Search over share of Sn replaced by C for a wanted Debye temperature of Si2Sn (Cm)

At which share of Sn replaced by C does the Debye temperature of Si2Sn (Cm) reach 321.0 K within 20.0 K? Determined by calculations with PET-OMAD-S in UPET. Runs are possible only at 0, 25, 50, 75 and 100 %.

The first run, at 100 %, gives 771.6 K.

With the value from the extreme setting too high, the search moves inward to 50 %, which gives 476.5 K.

A straight line through the last two runs reaches the target at about 24 %. The nearest available setting, 25 %, gives 396.5 K.

By a straight line through the last two runs, the target lies at about 1 %. Run at 0 %, the nearest available: 326.7 K.

That matches 321.0 K within tolerance, and the search stops here, after four runs.

All runs, in the order made:

| share replaced (%) | elastic Debye temperature (K) |
|---|---|
| 100 | 771.6 |
| 50 | 476.5 |
| 25 | 396.5 |
| 0 | 326.7 |